On the biaxial strain in the (0001) plane needed for a given mean nearest-neighbour distance in GaAlN2 (R3m)

The question here is the biaxial strain in the (0001) plane at which GaAlN2 (R3m) attains a mean nearest-neighbour distance of 1.906 Å, within 0.001 Å, and it is answered by calculations with rev-vdW-DF2 in VASP 6.6.1. Runs could be performed at -1.6, -0.8, 0, +0.8 and +1.6 % and at no other settings.

To begin with, a run at 0 % gives 1.911 Å. Here the value was too high, and stretching a crystal usually moves its atoms apart. The next setting chosen on that basis was −1.6 %, giving 1.899 Å. On a straight line through the two latest results, the target falls at about −0.67 %, and the run at −0.8 %, the nearest available setting, gives 1.905 Å. Since this is within the tolerance of the target value, the search was complete after three runs.